We asked at which pressure the shortest interatomic distance of Ge (diamond) reaches 2.267 Å, to within 0.010 Å, and answered this with PBEsol calculations in the unnamed plane-wave code. The setting can take only the values -2, -1, 0, 0.9, 2.1, 9, 15, 22.5 and 30 GPa, and no other values were available for the calculations.

A first run at 0 GPa gives 2.458 Å. At this point the value is too high. It is known that pressure usually brings the atoms closer together. Following this, we chose 2.1 GPa, which gives 2.434 Å. A straight line through the last two runs reaches the target at about 16.71 GPa. The nearest available setting is 15 GPa, which gives 2.335 Å. The linear estimate based on the last two runs is about 23.86 GPa. At 22.5 GPa, the nearest setting available, the result is 2.295 Å. Fitting a straight line to the last two points gives an estimate of about 27.75 GPa. The next run is at the nearest available setting, 30 GPa, and gives 2.262 Å. This is within the tolerance of the target, and the search ends here.